The task is to find the pressure at which SrHfSnPbO6 (Pmmm) has a maximum zone-centre phonon frequency without LO shift of 812.05 cm⁻¹, within 5.00 cm⁻¹. For this, calculations are made with MACE-MPA-0 in MACE 0.3.16. It should be kept in mind that runs are possible at 0, 3, 6, 9 and 12 GPa and at no other settings.

A value of 762.69 cm⁻¹ is found in the first run, which is made at 0 GPa. The first run was made at an end of the range, and the value obtained was too low. Only the settings on one side therefore remain, so 6 GPa is tried next. It gives 814.56 cm⁻¹. The difference from the target, 812.05 cm⁻¹, is now within the tolerance, so the search can be ended. By interpolation between the runs, a value of exactly 812.05 cm⁻¹ is expected at about 5.71 GPa.